### Finding the strain along [001] under uniaxial stress that gives AlIn2Cu3O6 (C2/m) a chosen mean nearest-neighbour distance

Our question: at what strain along [001] under uniaxial stress does the mean nearest-neighbour distance of AlIn2Cu3O6 (C2/m) reach 1.9310 Å, within 0.0007 Å? We answer it with PBE calculations in VASP 6.6.1. Keep in mind that we cannot pick any setting we like. Runs exist for 0, +1.5, +3 and +4.5 % and nothing else.

First try: 0 %. This gives 1.9222 Å. We are too low at the moment. Recall that stretching a crystal usually moves its atoms apart. This points us to +3 %, which gives 1.9310 Å. This is within the tolerance, and the search ends. In total we made two runs.